**Finding the share of In replaced by Al that gives In6SbAs4P (Cm) the wanted longitudinal speed of sound**

Using PBEsol in the unnamed plane-wave code, we look for the share of In replaced by Al at which In6SbAs4P (Cm) reaches a longitudinal speed of sound of 5.28 km/s, allowing 0.09 km/s either way. The available settings are 0, 33.3, 50, 83.3 and 100 %, and no others can be run.

Starting at 0 %, we get 3.99 km/s. The first run already used the setting at one end of the range, and the result came out too low. That leaves only the settings on one side, so the next run uses 33.3 %, which gives 4.45 km/s. A straight line through the last two runs reaches the target at about 93 %. The nearest available setting is 100 %, which gives 5.74 km/s. A linear estimate based on the last two runs lands at about 76 %. The run at the nearest setting, 83.3 %, gives 5.32 km/s. That lands within the tolerance, so we are done after four runs.

Below is the complete run log for this search, in the order the runs were made.

```
share replaced (%)  longitudinal speed of sound (km/s)
0                                                 3.99
33.3                                              4.45
100                                               5.74
83.3                                              5.32
```